### MnCo2RuPb2 (P-3m1): finding the strain along [1-100] under uniaxial stress that gives the wanted volume per atom

For MnCo2RuPb2 (P-3m1), which strain along [1-100] under uniaxial stress gives a volume per atom of 15.826 Å³? A result within 0.004 Å³ counts. We find out with PET-OMat-S in UPET. Only a fixed set of settings can be run: -0.75, 0, +0.75 and +1.5 %.

At 0 %, the first run gives 15.853 Å³. The last value was too high. Since stretching a crystal usually gives it more volume, the right move is toward -0.75 %. The result there is 15.826 Å³. This is close enough to the target of 15.826 Å³, and we stop after two runs.